Which of 9 crystals that contain copper has a product of resistivity and mean free path of 6.39 ×10⁻¹⁶ Ω m², within 0.40 ×10⁻¹⁶ Ω m²? To find out, we calculate the product of resistivity and mean free path with PBE in VASP for one candidate after another. Earlier calculations provide the volume per atom for all candidates. They are collected here.

```
candidate,volume per atom (Å³)
NiCuRu (P3m1),12.437
In3CoCu (P3m1),18.795
Co3Cu (P-6m2),11.126
Ga3CoCu (P3m1),14.591
LaAl3Cu (I4mm),19.801
Al3CoCu (P3m1),14.252
Co2CuAg (P3m1),13.026
Al2CuAg (Cm),15.397
Co2NiCu (P-6m2),11.167
```

Earlier results for crystals that contain copper show that those with a larger volume per atom mostly have a larger product of resistivity and mean free path. This guides the choice of the next candidate.

For the first candidate, In3CoCu, the product of resistivity and mean free path comes out as 17.12 ×10⁻¹⁶ Ω m². The result lies above the target, so the search moves to a smaller volume per atom. NiCuRu, at 12.437 Å³, gives 6.29 ×10⁻¹⁶ Ω m². This is the crystal we were looking for, and the search ends here.